Target: a lattice parameter a of 5.090 Å for Sc3BiO6 (R3), tolerance 0.020 Å. Variable: share of Sc replaced by Al. Calculations: PBEsol in GPAW. Only the settings 0, 33.3, 66.7 and 100 % can be run.

The search starts at 66.7 %, which gives 5.231 Å.
The result is above the target. A second run at 0 % is needed to see which way to go, and it gives 5.492 Å.
Since the last step moved away from the target, the next setting is 100 %, on the other side. The result is 5.100 Å.
The result meets the target of 5.090 Å within tolerance. The search ends after three runs.

The following table records each run described above, in the order performed.

```
share replaced (%)  a (Å)
66.7                5.231
0                   5.492
100                 5.100
```